### In2O3 (R-3c): solving for the share of In replaced by Ga that yields a given volume per atom

Goal of this workflow: a volume per atom of 10.5 Å³ (within 0.2 Å³) for In2O3 (R-3c), reached by adjusting the share of In replaced by Ga. Each run is a PBE calculation in SIESTA. Calculations are possible at 0, 25, 50, 75 and 100 %, and at no other settings.

To begin, we calculate at 0 %. The result is 13.5 Å³.

With the first run at the end of the range already too high, every remaining candidate lies on one side. The workflow picks 25 % and obtains 12.6 Å³.

Drawing a straight line through the last two points puts the target near 83 %. We run at 75 %, the closest setting we can use, and get 11.0 Å³.

The last two results, joined by a straight line, point to about 91 %. Running at the nearest available setting, 100 %, gives 10.2 Å³.

No available setting meets the target. Neighbouring settings 75 % and 100 % bracket 10.5 Å³, yet both results fall outside the tolerance. Of the two, 100 % comes closest at 10.2 Å³, and linear interpolation puts the target near 91 %.